Calculations with MACE-MPA-0, run in MACE, are used here to find which of 11 crystals that contain magnesium has a shear modulus of 33.8 GPa, within a tolerance of 2.0 GPa, testing one candidate at a time.

Earlier calculations already provide the mean nearest-neighbour distance of each candidate, as listed below.

```
candidate    structure  mean nearest-neighbour distance (Å)
Mg3Sn         P6_3/mmc                                 3.16
Mg3Zn3Cd2O8       P3m1                                 2.01
Sr3CaMg8          P3m1                                 3.34
Mg5TeSeS3         Imm2                                 2.54
MgGa2SnN4           Pm                                 1.98
Ca3MgSe4          Imm2                                 2.80
Mg3PbS4          Pm-3m                                 2.74
Mg7Mn            Fm-3m                                 3.12
MgNb2O6           C2/m                                 1.90
MgCl2            I-42d                                 2.37
Mg2SiSnN4         Ama2                                 1.89
```

Earlier results for crystals that contain magnesium show that those with a larger mean nearest-neighbour distance mostly have a lower shear modulus. This trend guides the choice among the candidates.

Starting with Sr3CaMg8, we find a shear modulus of 16.2 GPa.

This is too low, so the next candidate should have a smaller mean nearest-neighbour distance: Ca3MgSe4, with 2.80 Å. It gives 14.4 GPa.

The result for Ca3MgSe4 moved away from the target, against the rule of thumb, so the mean nearest-neighbour distance is not all that counts. The search goes on. To bring the value up toward the target, we take MgCl2, with a smaller mean nearest-neighbour distance of 2.37 Å. Its result is 3.6 GPa.

With MgCl2, the value went the wrong way despite the rule of thumb. Clearly the mean nearest-neighbour distance is not the only factor, and the search continues. Since the value falls short, the search moves to Mg2SiSnN4, whose mean nearest-neighbour distance of 1.89 Å is smaller. It gives 71.6 GPa.

A straight line through the last two results puts the target at a mean nearest-neighbour distance of about 2.16 Å. Of the candidates left, Mg3Zn3Cd2O8 comes nearest (2.01 Å), and it gives 33.5 GPa.

With this, the target of 33.8 GPa is met within the tolerance, and the search among the crystals is over.